**The band gap of crystals that contain oxygen and the choice of a crystal**

Which of 10 crystals that contain oxygen reaches a band gap of 3.652 eV, within 0.100 eV? Each candidate is calculated in turn with RPBE in ABINIT 10.8.3. The geometries come from an earlier relaxation with r2SCAN.

Already known for each candidate is the mean atomic mass, listed as follows.

```
candidate           mean atomic mass (u)
HgSnCO (R3m)                          87
Ti2SnPbO6 (P4/mmm)                    52
Ti3Cd2O8 (R-3m)                       38
Si2SnO6 (C2)                          30
SrCaZrHfO6 (F-43m)                    49
BaTiO3 (I4/m)                         47
HgGeSnO (R3m)                        102
BaSrZrTiO6 (Pm)                       46
Si2GeO6 (C2)                          25
MgZn2CdO4 (P3m1)                      41
```

Since earlier results for crystals that contain oxygen mostly pair a higher mean atomic mass with a smaller band gap, the search is steered accordingly. For Si2GeO6, the first candidate, the band gap comes out as 5.087 eV. Since the result lies above the target, the next candidate should have a higher mean atomic mass. The choice is BaSrZrTiO6 (46 u), giving 2.559 eV. A straight line through the last two results puts the target at a mean atomic mass of about 37 u. Of the crystals left, Ti3Cd2O8 comes nearest, at 38 u, and gives 1.901 eV. Contrary to the rule of thumb, Ti3Cd2O8 lies further from the target, which shows that the mean atomic mass does not decide alone. The search continues. Since the result is too low, Si2SnO6 is taken next, with its lower mean atomic mass of 30 u. It gives 3.651 eV. The result meets the target of 3.652 eV within the tolerance, so this is the crystal sought.